The target is a band gap of 0.98 eV for TiSiC2 (P6_3mc), with a tolerance of 0.02 eV. Runs with WC in Quantum ESPRESSO 7.5 are made at different values of the biaxial strain in the (0001) plane until it is met. The atomic positions and cell shapes had been optimised with PBE in advance. The accessible settings are limited to -2, -1, 0, +1 and +2 %.

At +2 %, the first calculation gives 1.04 eV. The opening run, at an outermost setting, returned a value above the target. All remaining candidates lie on one side of it. The search continues with +1 %, which gives 1.02 eV.

The last two runs define a straight line that meets the target at roughly −1.0 %. The setting −1 % lies closest to this. It gives 0.85 eV. The target lies between the results at −1 % and +1 %. The next run is therefore at 0 %, between the two. It gives 0.98 eV. This result is within the tolerance. No further run is needed.